## In search of the right pressure: the lattice parameter a of Si5Sn (Imm2)

Calculations with MACE-MPA-0, performed in MACE, are used to locate the pressure at which Si5Sn (Imm2) has a lattice parameter a of 3.959 Å, within 0.001 Å. Calculations are available only at the following settings: 0, 0.5, 1 and 1.5 GPa.

At 0 GPa, the starting point, the calculation returns 3.969 Å. It is well established that pressure usually shortens the lattice parameters. As the current result was too high, the setting 0.5 GPa was the sensible next choice, and it returned 3.959 Å. This satisfies the requirement. The setting 0.5 GPa gives 3.959 Å, close enough to 3.959 Å, after two runs.